Using PET-OMat-S in UPET, we look for the biaxial strain in the (001) plane at which In4SbPN2 (Cm) has a mean nearest-neighbour distance of 2.342 Å, give or take 0.001 Å. Only the settings -1, 0, +1 and +2 % can be used for runs.

We start at 0 % and obtain 2.326 Å. The current value is too low. Since stretching a crystal usually moves its atoms apart, the next setting has to lie on the side that corrects this, which is +1 %. It gives 2.334 Å. From a straight line through the last two points, the target should lie near +2.0 %. The nearest setting we can use is +2 %, and it gives 2.342 Å. With that, the target is reached within the tolerance and the workflow stops.